## Adjusting biaxial strain in the (001) plane to reach a given band gap in Sr2SnPbO6 (C2/m)

This search finds the biaxial strain in the (001) plane for which Sr2SnPbO6 (C2/m) reaches a band gap of 0.772 eV, with a tolerance of 0.010 eV. Runs use rev-vdW-DF2 in VASP. Structural relaxation was done separately, with PBE, before these runs. The available settings are limited to 0, +1.5, +3 and +4.5 %. No other values can be run.

The search begins at 0 %, with a result of 0.863 eV. The first run already used a setting at the end of the range, and its value came out too high. That leaves only the settings on one side of it, so the next run uses +1.5 %. It gives 0.770 eV. The result lies within the tolerance, and no further runs are needed. The interpolated setting for exactly 0.772 eV is about +1.47 %.